We sought which of 14 films that contain selenium has an ionisation energy of 4.745 eV, within 0.060 eV, calculating the ionisation energy one candidate at a time with PBE in GPAW. All calculations were carried out on structures that had been relaxed beforehand using PBEsol.

Table entries below give the band gap of each candidate as known from earlier calculations.

| candidate | crystal structure | film | band gap (eV) |
|---|---|---|---|
| Cd3TeSe2(11-20) | P3m1 | 8.8 Å | 1.4 |
| ZnCdTeSe(11-20) | P3m1 | 8.6 Å | 1.8 |
| Sb4Te5Se(010) | C2/m | 8.5 Å | 0.6 |
| Si3SeO5(110) | – | 11 Å, Se at the surface | 2.7 |
| Hg2TeSe(11-20) | R3m | 4.5 Å | 1.2 |
| MgCd3Se2S2(010) | Cm | 4.2 Å | 2.5 |
| Cd3Se2S(10-10) | – | 11 Å, S at the surface | 1.3 |
| OsSe2(001) | – | 9 Å, Se at the surface | 0.3 |
| ZnHgSe2(11-20) | P3m1 | 4.1 Å | 2.2 |
| NaBiSe2(11-20) | R3m | 9.8 Å | 1.4 |
| Zn5Si5Se2C5S3(11-20) | – | 8 Å, Se at the surface | 0.8 |
| ZnSe(110) | zinc blende | 15.9 Å | 1.7 |
| InTlSe2(101) | I4/mcm | 5.2 Å | 1.4 |
| NaBiSeS(11-20) | R3m | 6.1 Å | 0.7 |

Among films that contain selenium, a larger band gap has mostly gone with a higher ionisation energy in earlier results, and the choice of candidates is guided by this.

The first candidate is Sb4Te5Se(010), with a calculated ionisation energy of 4.532 eV. As the result is too low, NaBiSeS(11-20) was taken next because of its larger band gap, 0.7 eV, and it gives 4.618 eV. The value lies below the target, and the next candidate, Zn5Si5Se2C5S3(11-20), has a larger band gap of 0.8 eV. It yields 4.707 eV. The search therefore ends with this crystal, which is the one that was sought.